**Matching a wanted band gap within a set of crystals that contain oxygen**

Among 10 crystals that contain oxygen, one with a band gap of 5.8 eV, within 0.1 eV, is sought. Calculations with mBJ in VASP are run one candidate at a time. All structures come from an earlier relaxation with PBE.

All candidates have a known mean atomic mass. The table gives these values.

\begin{tabular}{lrr}
\hline
candidate & structure & mean atomic mass (u) \\
\hline
GaBO3 & R-3c & 25.71 \\
CaZrO3 & P4mm & 35.86 \\
HfSi2O6 & C222 & 36.74 \\
BaSrHfTiO6 & Cm & 54.73 \\
MgGa2O4 & spinel & 32.54 \\
Ti2SnPb3O9 & Cm & 65.34 \\
MgTa2SnO8 & Amm2 & 52.74 \\
ZrHfPb2O6 & Cm & 78.01 \\
BaSrZr2O6 & I-42m & 50.34 \\
YNbO4 & P2\_1 & 40.97 \\
\hline
\end{tabular}

Earlier results for crystals that contain oxygen show a trend. Those with a higher mean atomic mass mostly have a smaller band gap. We use this to guide the choice.

For MgGa2O4, the first candidate, the calculated band gap is 5.2 eV. The result is below the target. The next choice is GaBO3, with a lower mean atomic mass of 25.71 u. It gives 5.8 eV. This crystal is the one we looked for. The search ends here.